Finding the share of Cd replaced by Mg that gives CdS (zinc blende) the density I want

The question is at which share of Cd replaced by Mg the density of CdS (zinc blende) reaches 4.7 g/cm³, within 0.1 g/cm³, and r2SCAN calculations in the unnamed plane-wave code are used to find it. We can run the calculation at 0, 25, 50, 75 and 100 % and at no other setting.

Starting at 50 %, the calculation yields 3.5 g/cm³. The result lies below the target, and a second run at 75 % is needed to see which way the value moves. It comes out at 2.8 g/cm³. A straight line through the last two runs reaches the target at about 7 %. The nearest available setting is 0 %, which gives 4.7 g/cm³. That falls within the tolerance, so no further runs are needed.